### Adjusting share of Ga replaced by Al to reach a chosen bulk modulus for Ga3BP3N (Amm2)

Aim: find the share of Ga replaced by Al at which Ga3BP3N (Amm2) has a bulk modulus of 65.99 GPa, within 2.00 GPa. The runs use MACE-MPA-0 in MACE 0.3.16. The set-up allows 0, 33.3, 66.7 and 100 % only, so any answer has to come from one of these.

First run at 66.7 %: 82.00 GPa. That is too high, and one run does not show which way to go, so a second run is made at 100 %. It gives 100.55 GPa. On a straight line through the last two results, the target would lie at about 38 %. The nearest setting to hand is 33.3 %. It gives 74.82 GPa. A straight line through the last two runs reaches the target at about 10 %. The nearest setting available is 0 %, which gives 65.60 GPa. That meets the target: 0 %, with 65.60 GPa, after four runs in all.